# Finding a crystal with a target minimum direct gap among crystals that contain silicon

Suppose we need a minimum direct gap of 5.57 eV, within 0.20 eV, and have 10 crystals that contain silicon to choose from. Using PBEsol in VASP, we calculate the minimum direct gap of one candidate after another. Earlier calculations give the formation energy of each candidate:

```
candidate,formation energy (eV/atom)
MgCdSi2P4 (I-4),-0.311
Li4Ti2SiSnO10 (P-4m2),-2.532
TiSi5N8 (I-4),-1.163
HfSi4PbN8 (Pm),-0.781
SiBPN4 (R3),-0.958
Si4SnC5 (Cm),-0.015
SiCO4 (F-43m),-1.773
Si3SnC4 (P3m1),0.113
ZrHfTiSiSe8 (I-4),-0.868
SiO2 (Pna2_1),-2.885
```

Earlier results show a rule for crystals that contain silicon: if the formation energy is higher, the minimum direct gap is mostly smaller. The choice follows this rule.

We start with HfSi4PbN8. Its minimum direct gap comes out as 1.05 eV.

This lies below the target. A crystal with a lower formation energy comes next, namely SiO2 (-2.885 eV/atom), and the result is 5.68 eV.

This is the crystal we were looking for.